Finding the strain along [0001] under uniaxial stress for a set uniaxial stress in BaAgAs (P6_3/mmc)

At which strain along [0001] under uniaxial stress does the uniaxial stress of BaAgAs (P6_3/mmc) come to -0.399 GPa, within 0.080 GPa? Calculations with PBE in VASP 6.6.1 answer this. Runs are possible at -1.5, -0.75, +0.75 and +1.5 % only.

The search begins at +1.5 %, which yields 0.825 GPa. So far the result is too high, and more stretching needs more tensile stress. The next run therefore uses -0.75 % and yields -0.417 GPa. This result is close enough to -0.399 GPa, and the search ends after two runs. Between the runs, interpolation gives about -0.717 % for exactly -0.399 GPa.